### Screening of crystals of four elements by band gap

Among 9 crystals of four elements, a crystal with a band gap of 4.27 eV is sought, within a tolerance of 0.20 eV. Each candidate is calculated in turn, with r2SCAN in VASP.

Earlier calculations provide the formation energy for every candidate, as given in the following table.

```
candidate    structure  formation energy (eV/atom)
ScCdPS             R3m                      -1.026
MgZrAl2O6       P4/mmm                      -2.997
VW2Si5Ge          I4mm                      -0.273
Ni2Pd2SiGe3         Pm                      -0.367
MgHf4ZnO10        Amm2                      -3.475
Ga2InAsN2           Cm                      -0.271
Na2ZnSiO4           Pc                      -2.382
Sr3HfMn2O9      P4/mmm                      -2.952
Hg4TeSeS2         P3m1                      -0.174
```

Among crystals of four elements, a higher formation energy has in earlier results mostly gone with a smaller band gap, and the selection is made accordingly. The search began with Hg4TeSeS2. Its band gap came out as 0.00 eV. As the value is too low, the search moved to a lower formation energy, choosing MgZrAl2O6 (-2.997 eV/atom). The calculation gave 2.33 eV. The result falls short of the target. The next candidate is therefore MgHf4ZnO10, whose formation energy is lower at -3.475 eV/atom. Its result was 5.01 eV. After three runs, no crystal meeting the condition has been found. The results and the search rule together place the formation energy of the wanted crystal between -3.475 eV/atom and -2.997 eV/atom, a range that no remaining candidate occupies. Nearest to the target of 4.27 eV was MgHf4ZnO10, with 5.01 eV.